Calculations with r2SCAN in VASP are used to find the biaxial strain in the (0001) plane that brings the volume per atom of Ta2NbV3N6 (P-6) to 10.55 Å³ within 0.03 Å³. Only the following settings can be evaluated: 0, +1, +2 and +3 %.

The first run, at 0 %, gives 10.49 Å³. With the result too low, the next setting is chosen on the side indicated by physics: stretching a crystal usually gives it more volume. The run at +2 % returns 10.83 Å³. The results at 0 % and +2 % lie on either side of the target. A run at +1 %, between them, gives 10.66 Å³. The search ends without a setting that satisfies the tolerance. Between the adjacent settings 0 % and +1 % the result crosses 10.55 Å³, but neither value is close enough. Of the two, 0 % comes closest with 10.49 Å³. Interpolating linearly, the target would be reached at about +0.4 %.